The task is to find, among 10 single layers that contain selenium, one with an electron affinity within 0.07 eV of 5.57 eV. Each candidate requires a separate r2SCAN calculation in GPAW 26.7.0.

Known band gap of the candidates (earlier calculations):

| candidate | band gap (eV) |
|---|---|
| Hf3SnSe2S6 | 0.474 |
| Mo2TeSe2S | 1.443 |
| ZrPt2Se2S4 | 1.386 |
| BiAsTe2Se | 0.676 |
| Al3Se2S | 2.304 |
| Zr3Se2S4 | 1.310 |
| Sn3Te2Se4 | 0.230 |
| Pb4SeS3 | 1.960 |
| HfSn2Se6 | 0.666 |
| NbReSe4 | 1.197 |

Rule from earlier results, limited to single layers that contain selenium: a larger band gap mostly goes with a smaller electron affinity. This rule guides the choice.

NbReSe4 is calculated first. Its electron affinity is 4.32 eV. Too low. Next: Hf3SnSe2S6, with a smaller band gap (0.474 eV). Result: 6.02 eV. A straight line through the last two results puts the target at a band gap of about 0.665 eV. Of the crystals left, HfSn2Se6 comes nearest, with 0.666 eV, and gives 5.56 eV. With this result the crystal matches the target of 5.57 eV within the tolerance, and the search stops.